Screening of crystals that contain magnesium for a prescribed effective electron mass

Target: effective electron mass of 0.11 mₑ, tolerance 0.02 mₑ. Candidates: 13 crystals that contain magnesium. Method: PBEsol. Program: CP2K. Calculations are made one candidate at a time. The minimum direct gap of each candidate, known from earlier calculations, is listed below.

| candidate | structure | minimum direct gap (eV) |
|---|---|---|
| Mg2TiO4 | I-42d | 4.122 |
| Mg2GeSnS6 | R3 | 0.952 |
| MgSeO4 | Cmcm | 3.047 |
| SrMgBr4 | P4/mmm | 1.884 |
| BaMgAg2P2O8 | P-3m1 | 2.751 |
| SrMgSe2 | P4/mmm | 0.756 |
| K2MgH4 | I4/mmm | 3.132 |
| MgAs2O6 | C2/m | 2.278 |
| K2BaMgP2O8 | P-3m1 | 5.296 |
| BaLi2MgP2O8 | P-3m1 | 4.800 |
| YMgGaO4 | I4mm | 3.205 |
| MgTeO4 | Cmcm | 1.712 |
| Mg5ZnO6 | P-3m1 | 3.325 |

Earlier results for crystals that contain magnesium show that those with a larger minimum direct gap mostly have a larger effective electron mass. This guides the choice of candidates.

Run 1, MgSeO4: 0.49 mₑ.

The value is too high. SrMgSe2, with its smaller minimum direct gap of 0.756 eV, is calculated next and yields 0.10 mₑ.

The result agrees with the target of 0.11 mₑ within the tolerance. This crystal is therefore the one sought, found after two runs.